# Adjustment of strain along [001] under uniaxial stress to reach the required transverse strain of Ge (diamond)

At which strain along [001] under uniaxial stress does the transverse strain of Ge (diamond) come to 0.38 %, within 0.07 %? Calculations with GFN1-xTB in tblite 0.8.0 answer this. Only the settings -2, -1, +1 and +2 % can be run.

The first run, at +2 %, gives -0.64 %. A crystal that is stretched in one direction usually shrinks across it. With the value too low, this points to +1 % as the next setting. Result: -0.33 %. The last two runs, joined by a straight line, give an estimate of about -1.3 %. The next run is at -1 %, the nearest setting available, and gives 0.34 %. This is within tolerance of the target, and the search ends.